The target is a mean nearest-neighbour distance of 3.088 Å, with a tolerance of 0.030 Å. We compute candidates from 10 crystals of space group R-3m one after the other, using vdW-DF3-opt1 in Quantum ESPRESSO. The following table gives the known mean atomic mass of each candidate:

```
candidate,mean atomic mass (u)
PdRhO2,60.33
PdRuO2,59.87
SrTl2O2,105.68
BaZnO2,58.68
PdIrO2,82.66
Sc2GeSe,60.38
Sc2GeTe,72.54
Bi,208.98
SrZnO2,46.25
Sc2GeS,48.65
```

Earlier results for crystals of space group R-3m show that those with a higher mean atomic mass mostly have a larger mean nearest-neighbour distance. This guides the choice of the next candidate.

1. For PdRhO2, the first candidate, we obtain a mean nearest-neighbour distance of 2.001 Å.
2. Since the result is too low, we go to a higher mean atomic mass: Bi, at 208.98 u, gives 3.089 Å.

The value meets the target of 3.088 Å within the tolerance, so this crystal is the one we want.